Calculations with PET-MAD-S 1.6 in UPET are used to track down the strain along [001] under uniaxial stress at which the transverse strain of ZnCdSeS (Pmm2) comes to 0.59 %, allowing a margin of 0.06 %. Runs are available at -1.6, -0.8, +0.8 and +1.6 % and at no other settings.

The search begins at -0.8 %, where the result is 0.27 %. So far the result is too low. Physics offers a guide here: a crystal that is stretched in one direction usually shrinks across it. Following that hint, the next run uses -1.6 % and yields 0.60 %. That is within the tolerance, so the search ends there, after two runs. Between the runs, the value would hit exactly 0.59 % at about -1.576 %.